Screening crystals of space group R-3m for a target Young's modulus

In this exercise we look among 16 crystals of space group R-3m for one with a Young's modulus of 88.61 GPa, within 10.00 GPa. The Young's modulus is calculated for one candidate at a time with SevenNet-l3i5 in SevenNet 0.13.0.

For every candidate the volume per atom is known from earlier calculations, and the table below summarises these values.

```
candidate   volume per atom (Å³)
Al3GaAg4O8                 11.68
SiGe5N8                     9.95
CoPtSi2Ge2                 15.38
CoNiGe4                    14.96
LiDy4MnCd2                 25.51
SrSnF4                     16.81
Y4AlN5                     13.59
Cu3Ag2                     14.45
Hf4TiC5                    12.10
RbBiO2                     19.27
Hf2Ti2CN3                  10.90
Zr3Hf2CN4                  12.22
ZrGe5N8                    10.96
NbV2B6                      8.47
Nb2W3                      16.81
LiScF4                     11.45
```

Since earlier results for crystals of space group R-3m show that those with a larger volume per atom mostly have a lower Young's modulus, we let the volume per atom guide our choice.

1. We start with Hf4TiC5, whose Young's modulus comes out as 422.44 GPa.
2. Too high. A crystal with a larger volume per atom should bring us closer, so we try RbBiO2 with 19.27 Å³, which gives 80.27 GPa.

The search among the crystals is complete, since this one meets the target of 88.61 GPa.